The question considered here is at which biaxial strain in the (111) plane the volume per atom of HgPt3 (Cu3Au type) reaches 15.848 Å³, to within 0.020 Å³. It is answered by calculations with LDA in SIESTA 5.4.2. Only the settings -0.8, 0, +0.8 and +1.6 % are accessible to calculation.

The initial run is made at 0 %. It gives 15.710 Å³. The value obtained so far is too low. Since stretching a crystal usually gives it more volume, the next run is made at +1.6 %, which gives 15.908 Å³. According to a straight line through the last two points, the target lies at about +1.12 %. Of the available settings, +0.8 % is nearest. It yields 15.803 Å³. No available setting meets the tolerance. The results for +0.8 % and +1.6 %, which are neighbours, enclose the target of 15.848 Å³, and linear interpolation between them places it at about +1.14 %. The nearest result is that of +0.8 %, namely 15.803 Å³.